## Selecting from crystals that contain oxygen a crystal with a required band gap

Out of 14 crystals that contain oxygen, I looked for one with a band gap of 2.38 eV, within 0.20 eV. Each candidate was calculated in turn using revPBE+D3(BJ) in CP2K.

The table below lists the volume per atom of each candidate, taken from earlier calculations.

<table>
<tr><th>candidate</th><th>volume per atom (Å³)</th></tr>
<tr><td>Ca3PbO (Pm-3m)</td><td>22.38</td></tr>
<tr><td>Mg5Zn2O7 (I4/mmm)</td><td>9.60</td></tr>
<tr><td>RbNaI2O8 (R-3m)</td><td>18.14</td></tr>
<tr><td>Zn2As2O7 (C2/m)</td><td>12.22</td></tr>
<tr><td>Ba2CaPbO (P4/mmm)</td><td>30.20</td></tr>
<tr><td>AlAgSeO (Pmm2)</td><td>23.25</td></tr>
<tr><td>CO2 (I-42d)</td><td>7.77</td></tr>
<tr><td>CeO2 (fluorite)</td><td>13.48</td></tr>
<tr><td>Zn4Se3O (P-43m)</td><td>19.41</td></tr>
<tr><td>SnPbO2 (P4/nmm)</td><td>18.78</td></tr>
<tr><td>BiClO (P4/nmm)</td><td>18.64</td></tr>
<tr><td>RbAlGeO4 (P6_3)</td><td>16.22</td></tr>
<tr><td>Li3InO2 (Cmme)</td><td>13.90</td></tr>
<tr><td>BaPbO2 (Pma2)</td><td>20.64</td></tr>
</table>

In earlier results for crystals that contain oxygen, the volume per atom and the band gap mostly move in opposite directions, with a larger volume per atom going with a smaller band gap, and this guided the choice. The calculation for CeO2, the first candidate, gives 1.72 eV. Since the result is too low, I moved to Zn2As2O7, whose volume per atom is smaller at 12.22 Å³, and this gives 1.84 eV. The result falls short of the target, so Mg5Zn2O7 was chosen for its smaller volume per atom (9.60 Å³). It gives 2.48 eV. This meets the target: Mg5Zn2O7 gives 2.48 eV, after three runs altogether.